## Setting the effective electron mass of TiWO5 (Pmn2_1) through control of biaxial strain in the (001) plane

For TiWO5 (Pmn2_1), the biaxial strain in the (001) plane is sought at which the effective electron mass comes to 0.99 mₑ, with a tolerance of 0.02 mₑ. Each run uses PBE as implemented in the unnamed plane-wave code. The available runs are restricted to the settings -1.6, 0, +0.8 and +1.6 %.

The first run, at 0 %, gives 0.84 mₑ. This is below the target, and a single run does not show in which direction to move. A second run is therefore made at -1.6 %. It gives 0.69 mₑ. From the last two runs, a linear estimate puts the target at approximately +1.60 %. The next run is therefore at +1.6 %, the nearest setting available, and gives 0.99 mₑ. The result agrees with the target of 0.99 mₑ within the tolerance, so no further run is needed.

The runs described above are listed below in the order in which they were performed.

| strain (%) | electron mass (mₑ) |
|---|---|
| 0 | 0.84 |
| -1.6 | 0.69 |
| 1.6 | 0.99 |